I sought the shear strain between [1-100] and [0001] at which the minimum direct gap of InAlN2 (R-3m) reaches 2.12 eV within 0.02 eV, using LDA calculations in SIESTA. Calculations can be carried out only at the following settings: 0, +1.12, +2.25 and +3.38 %.

I began at 0 % and obtained 2.23 eV. Starting from an extreme setting gave a value that was too high. With every remaining setting on one side, +2.25 % was tried next, and the result was 2.02 eV. The last two runs, joined by a straight line, point to about +1.2 %. At +1.12 %, the closest available setting, I obtained 2.12 eV. The result agrees with the target within the tolerance, and the search was complete after three runs.

The runs discussed so far are summarised below, in the order in which I made them.

```
strain (%)  minimum direct gap (eV)
0                              2.23
2.25                           2.02
1.12                           2.12
```